We screen 13 crystals that contain niobium for a density of 8.7 g/cm³, within 0.2 g/cm³, calculating one candidate after another with r2SCAN+SOC in the unnamed plane-wave code.

Each candidate's mean atomic mass is already available, as listed below.

```
candidate     structure  mean atomic mass (u)
Nb5Mo3           P4/mmm                 94.05
Nb2V2Si4As3P       I4mm                 54.65
Nb2GaC         P6_3/mmc                 66.89
TaNb3C4           Pm-3m                 63.46
Ta2Nb4C3          P-3m1                 85.51
Nb2P3             P-6m2                 55.75
TaNbP2             Pmma                 83.95
Nb3Se4           P6_3/m                 84.94
TiTaNb2         Heusler                103.66
TaNbN2           P4/mmm                 75.47
ZrNbC2             R-3m                 52.04
Nb3Mo             Fm-3m                 93.67
HfNb5N6           P-6m2                 60.59
```

The choice is guided by earlier results for crystals that contain niobium: where the mean atomic mass is higher, the density is mostly higher as well.

First, Nb2V2Si4As3P is calculated: 6.1 g/cm³. The result is too low. Next is TaNbP2, whose mean atomic mass is higher (83.95 u), giving 8.7 g/cm³. With the target of 8.7 g/cm³ met within tolerance, this crystal ends the search. In total, two runs were made.